We search for the share of Se replaced by S that brings the formation energy of VTl3Se4 (I-43m) to -0.524 eV/atom within 0.005 eV/atom, using PBEsol in GPAW. Runs are available at 0, 25, 50, 75 and 100 % and at no other setting.

At 25 %, the first calculation yields -0.500 eV/atom. Since the value exceeds the target and one run gives no direction, we add a run at 50 %. It returns -0.527 eV/atom. This is within the tolerance, so the search ends.